# Matching a wanted maximum atomic spin moment within a set of crystals of space group Imm2

Here we search 9 crystals of space group Imm2 for a maximum atomic spin moment of 1.7 μB, allowing 0.2 μB. The calculations use PBEsol in VASP 6.6.1 and treat one candidate at a time.

From earlier calculations, the mean nearest-neighbour distance of each candidate is already known. The values are listed below.

```
candidate   mean nearest-neighbour distance (Å)
Zr2TaRuO8                                 2.012
Co3Ni                                     2.433
HfTiTaO6                                  2.106
MnZn2Ge2                                  2.464
LaSmCu2Rh2                                2.693
HfTi2MoO8                                 1.969
LaSmNi2Rh2                                2.706
SrRu2PbO6                                 2.082
Fe2Ni4Ir3                                 2.508
```

To choose among the candidates, we use a trend seen in earlier results for crystals of space group Imm2: those with a larger mean nearest-neighbour distance mostly show a larger maximum atomic spin moment. We begin with SrRu2PbO6, which gives 1.1 μB. Since the value is too low, the next candidate should have a larger mean nearest-neighbour distance. We take HfTiTaO6, with 2.106 Å, which gives 0.7 μB. The calculation for HfTiTaO6 moved away from the target. This shows that the mean nearest-neighbour distance is not the only thing that counts, and we continue. We are below the target, and a crystal with a larger mean nearest-neighbour distance comes next: Co3Ni, at 2.433 Å. Its result is 1.6 μB. At 1.6 μB, Co3Ni is close enough to 1.7 μB, and the search is complete after three runs.